ScAlO3 (R3c): lattice parameter a as controlled by pressure

Target: a lattice parameter a of 5.010 Å ± 0.002 Å for ScAlO3 (R3c). The setting varied is pressure, and each run is a rigid-ion Morse calculation in LAMMPS. The available settings are limited to 0, 2.5, 5 and 7.5 GPa.

The search begins at 0 GPa, which yields 5.054 Å.
It is known that pressure usually shortens the lattice parameters. As the value at this point was too high, 5 GPa was chosen next and returned 5.024 Å.
Drawing a straight line through the last two results puts the target near 7.3 GPa. At 7.5 GPa, the nearest setting available, the value is 5.011 Å.
That lies close enough to 5.010 Å, and the search stops after three runs.

For reference, the runs are summarised below in the order in which they were performed.

```
pressure (GPa)  a (Å)
0               5.054
5               5.024
7.5             5.011
```